### Searching crystals of three elements for a crystal with the wanted density

Among 9 crystals of three elements, I look for one with a density of 6.796 g/cm³, within 0.200 g/cm³, calculating one candidate at a time with PBEsol in Quantum ESPRESSO 7.5.

Here is the known mean atomic mass of every candidate.

```
candidate          mean atomic mass (u)
NbNi2Rh (P4/mmm)                   78.3
Cu2BrCl (Amm2)                     60.6
ZnIn2Pd (Pmm2)                    100.4
ScNbO4 (I-4m2)                     33.6
HfTiS4 (P2_1/m)                    59.1
Ni2AsBr (P-6m2)                    68.1
NaSbO3 (Pnma)                      38.5
AlIn2P3 (P3m1)                     58.3
Fe6CoNi5 (P4/mmm)                  57.3
```

The choice follows a trend from earlier results for crystals of three elements: a higher mean atomic mass mostly comes with a higher density.

1. I start with HfTiS4, which gives 5.412 g/cm³.
2. The value is too low. Next is NbNi2Rh, with a higher mean atomic mass of 78.3 u, and it gives 10.218 g/cm³.
3. Going by a straight line through the last two results, the target lies near a mean atomic mass of 64.6 u. The closest remaining candidate is Ni2AsBr, at 68.1 u, which gives 7.172 g/cm³.
4. From the last two results, a straight line gives about 66.8 u for the mean atomic mass. I take Cu2BrCl (60.6 u), the nearest candidate left, and get 5.930 g/cm³.

I have no untried candidate left in the range that matters. The data and the search rule put the mean atomic mass of the wanted crystal between 60.6 u and 68.1 u, yet every remaining crystal lies outside that window. Ni2AsBr comes closest with 7.172 g/cm³.